Among 8 films with (110) faces that contain bromine, one is wanted with an electron affinity of 4.47 eV, give or take 0.10 eV. The electron affinity comes from r2SCAN calculations in VASP 6.6.1, run for one candidate at a time.

The mean nearest-neighbour distance of each candidate comes from earlier calculations and is collected in the following table.

```
candidate      crystal structure    film  mean nearest-neighbour distance (Å)
CuBr(110)            zinc blende  10.1 Å                                 2.40
Cs2PtBr6(110)              Fm-3m   3.9 Å                                 2.74
RbBr(110)              rock salt  12.4 Å                                 3.40
AgBr(110)              rock salt  14.0 Å                                 2.82
Na3BrCl2(110)             I4/mmm   8.6 Å                                 2.79
RbKIBr(110)               P4/mmm   6.9 Å                                 3.45
Cs2IBr(110)               P4/mmm  12.4 Å                                 3.76
CaBrCl(110)                 P2/m  10.6 Å                                 2.75
```

Among films with (110) faces that contain bromine, a larger mean nearest-neighbour distance has mostly gone with a smaller electron affinity in earlier results. That is a useful guide for picking the next candidate.

1. A first calculation for Cs2IBr(110) yields an electron affinity of 0.98 eV.
2. That is below the target. Next comes Cs2PtBr6(110), with a smaller mean nearest-neighbour distance of 2.74 Å, and it gives 4.43 eV.

So this is the crystal in question, and the search stops after two runs.